**Which biaxial strain in the (001) plane brings the density of SiO2 (rutile) to its target value**

At what biaxial strain in the (001) plane does the density of SiO2 (rutile) come to 4.427 g/cm³, within 0.006 g/cm³? To answer this, we ran calculations with LDA in the unnamed plane-wave code at a sequence of settings. Only the settings -1.5, -1, -0.5 and 0 % were available for runs, and no values between them have been computed.

A first run at 0 % yielded 4.342 g/cm³. The value obtained so far was too low, and since stretching a crystal usually lowers its density, the search moved to -0.5 %, which gave 4.375 g/cm³. A straight line through the last two runs reaches the target at about -1.29 %. The nearest available setting is -1.5 %, and the run there gave 4.439 g/cm³. The runs at -1.5 % and -0.5 % enclose the target, and a run at -1 %, between the two, gave 4.407 g/cm³. The search ended without a setting that meets the tolerance. The target of 4.427 g/cm³ lies between the results for the neighbouring settings -1.5 % and -1 %, but neither comes close enough, and the nearer of the two is -1.5 % with 4.439 g/cm³. A straight line between the two results reaches the target at about -1.31 %.